The task is to find the strain along [100] under uniaxial stress at which the volume per atom of YbH2 (Pnma) reaches 10.661 Å³, within 0.010 Å³. PBEsol calculations in ABINIT provide the answer. The setup permits calculations at -2, -1, 0, +1 and +2 % and at no other settings.

The first run, at 0 %, gives 10.697 Å³. The current result is too high, and stretching a crystal usually gives it more volume. The search therefore tries -2 % next and obtains 10.571 Å³. A straight line through the last two runs reaches the target at about -0.6 %. The nearest available setting is -1 %, which gives 10.636 Å³. No setting meets the tolerance. The target of 10.661 Å³ lies between the results for the neighbouring settings -1 % and 0 %, but neither result comes close enough. The nearer one is -1 %, with 10.636 Å³, and a straight line between the two results reaches the target at about -0.6 %.